### Screening crystals of space group P-4m2 for a chosen value of effective electron mass

The question is which of 11 crystals of space group P-4m2 reaches an effective electron mass of 0.314 mₑ within 0.020 mₑ. Each candidate gets its own PBEsol calculation in GPAW. From earlier calculations I already have the minimum direct gap for every candidate, listed below.

```json
[
  {"candidate": "ZrHfSn2O8", "minimum direct gap (eV)": 3.13},
  {"candidate": "Cd4Te3Se", "minimum direct gap (eV)": 0.54},
  {"candidate": "ZnCdSe2", "minimum direct gap (eV)": 0.74},
  {"candidate": "HfSiO4", "minimum direct gap (eV)": 2.21},
  {"candidate": "Na3Ag3I2O2", "minimum direct gap (eV)": 1.46},
  {"candidate": "Al2SbP", "minimum direct gap (eV)": 0.55},
  {"candidate": "ZrSi3O8", "minimum direct gap (eV)": 4.80},
  {"candidate": "ScInN2", "minimum direct gap (eV)": 1.93},
  {"candidate": "KTiCuN2", "minimum direct gap (eV)": 1.32},
  {"candidate": "Y2TaNbO8", "minimum direct gap (eV)": 2.36},
  {"candidate": "MgZnO2", "minimum direct gap (eV)": 1.88}
]
```

The choice is guided by earlier results for crystals of space group P-4m2, where a larger minimum direct gap has mostly come with a larger effective electron mass.

The first candidate is Cd4Te3Se, and its effective electron mass comes out as 0.051 mₑ.

To bring the value up I go to a larger minimum direct gap: Y2TaNbO8 at 2.36 eV gives 0.472 mₑ.

Drawing a straight line through the two most recent results, the target corresponds to a minimum direct gap of roughly 1.68 eV. Of the candidates left, MgZnO2 (1.88 eV) is nearest, and its result is 0.258 mₑ.

The last two results define a straight line that reaches the target at a minimum direct gap of about 2.01 eV. Of the candidates not yet calculated, ScInN2 (1.93 eV) is closest, and its result is 0.269 mₑ.

That is too low, so I take a crystal with a larger minimum direct gap: HfSiO4, with 2.21 eV. It gives 0.328 mₑ.

So this is the one, found after five runs.